At which biaxial strain in the (100) plane does the Fermi velocity of TaWC2 (P4/mmm) reach 7.9 ×10⁵ m/s, within 0.1 ×10⁵ m/s? This was determined by r2SCAN calculations in GPAW 26.7.0. Calculations are available only at 0, +1.2, +2.4 and +3.6 %.

The search begins at +3.6 %, where the result is 7.6 ×10⁵ m/s. With the first run at the outermost setting and its value too low, only settings on the opposite side are left to consider. The next run, at +1.2 %, gives 8.4 ×10⁵ m/s. A linear estimate from the last two results places the target near +2.7 %, so the next run is made at +2.4 %, yielding 8.0 ×10⁵ m/s. The tolerance is satisfied with this run, which concludes the search after three runs.